We search 8 films that contain mercury for one with an electron affinity of 4.785 eV, within 0.040 eV, and calculate each candidate in turn with AM05 in SIESTA.

The table below lists the band gap of each candidate from earlier calculations.

| candidate | crystal structure | film | band gap (eV) |
|---|---|---|---|
| TiHgN2(11-20) | P3m1 | 3.4 Å | 1.63 |
| CdHgTeSe(11-20) | R3m | 6.7 Å | 1.24 |
| Hg2TeS(11-20) | R3m | 4.4 Å | 1.74 |
| MgCd2HgSe4(010) | Cm | 4.3 Å | 2.17 |
| Cd3Hg3Te2Se4(11-20) | – | 7 Å, Se at the surface | 0.97 |
| ZnHgS2(11-20) | R3m | 7.9 Å | 1.74 |
| Cd3Hg3Te2S4(11-20) | – | 7 Å, S at the surface | 0.75 |
| HgCdTe2(11-20) | P3m1 | 6.9 Å | 1.75 |

Among films that contain mercury, a larger band gap mostly goes with a smaller electron affinity, according to earlier results. This guides which candidate we try.

The first candidate is Cd3Hg3Te2Se4(11-20), and its electron affinity comes out as 4.472 eV. The value falls short, and Cd3Hg3Te2S4(11-20) (band gap 0.75 eV, which is smaller) comes next, giving 4.764 eV. So this crystal is the one we look for, found after two runs.